This entry finds the pressure at which the transverse speed of sound of MgS (rock salt) reaches 5.06 km/s, within 0.03 km/s. Calculations with PBEsol in VASP 6.6.1 supply each value. Only the settings 0, 5, 10 and 15 GPa are available for this search.

The first run, at 0 GPa, gives 4.52 km/s. The first result, from a setting at the end of the range, lies below the target. The remaining settings all lie on one side, and the search picks 10 GPa from them. This run returns 4.90 km/s. A straight line through the last two runs reaches the target at about 14.2 GPa. The nearest available setting is 15 GPa, and it gives 5.04 km/s. This result is close enough to 5.06 km/s, and the search ends after three runs.